Which biaxial strain in the (0001) plane brings the mean nearest-neighbour distance of ZnCo (WC type) to its target value

We have been determining, by calculation with PBE in Quantum ESPRESSO 7.5, which biaxial strain in the (0001) plane gives ZnCo (WC type) a mean nearest-neighbour distance of 2.5701 Å to within 0.0004 Å. The calculations could only be carried out at 0, +0.75, +1.5 and +2.25 %, so the answer has to be read from these settings.

Our starting point was 0 %, where the calculation gave 2.5731 Å. Since the first result was too high and had come from a setting at the edge of the range, every remaining candidate lay on a single side of it. The search moved to +0.75 %, and this run gave 2.5703 Å. The result matches the target of 2.5701 Å within the tolerance, and with two runs made the search was finished.